The band gap of SiGe2SnO8 (Cmm2) as a function of the biaxial strain in the (001) plane

We seek the biaxial strain in the (001) plane at which SiGe2SnO8 (Cmm2) attains a band gap of 1.50 eV, within 0.02 eV, using PBE calculations in VASP 6.6.1. Calculations are, however, available only at -2, -1, 0, +1 and +2 %, so the answer must be drawn from these settings alone.

The calculation at 0 % returns 1.40 eV. The result lies below the target, but one run cannot indicate the direction to move. A second run at -2 % gives 1.62 eV. Drawing a straight line through the two most recent results, one expects the target at roughly -0.9 %. At -1 %, the nearest available setting, the value is 1.50 eV. The result lies within the tolerance, so no further runs are needed.